We search 10 crystals of space group P3m1 for an effective hole mass of 0.51 mₑ within 0.03 mₑ, computing one candidate at a time with PBEsol in Quantum ESPRESSO. The crystal structures were relaxed with PBE before these calculations.

For each candidate we already know the band gap from previous calculations, as the table shows.

```
candidate	band gap (eV)
MgPbTeSe	0.779
MgZnCdTe3	0.811
BaSrSnPbO6	1.566
Li3LaSeC	1.613
Sc2AlInN4	1.614
Ga3As2P	0.452
MgZnCdS3	1.467
Zn5PbSe3S3	0.704
YScGaN3	0.783
MgZnCdSe3	0.832
```

We pick candidates with a simple rule that holds for crystals of space group P3m1: a larger band gap usually comes with a larger effective hole mass.

1. For BaSrSnPbO6, the first candidate, you obtain 2.41 mₑ.
2. The value is too high. Next is Ga3As2P, whose band gap of 0.452 eV is smaller, and the result is 0.08 mₑ.
3. A linear estimate from the last two results points to a band gap near 0.658 eV. The closest remaining candidate is Zn5PbSe3S3 (0.704 eV), which yields 0.46 mₑ.
4. Joining the last two results by a straight line, you expect the target at a band gap of about 0.737 eV. You pick MgPbTeSe, at 0.779 eV, and get 0.50 mₑ.

That matches the target of 0.51 mₑ, and the search ends after four runs.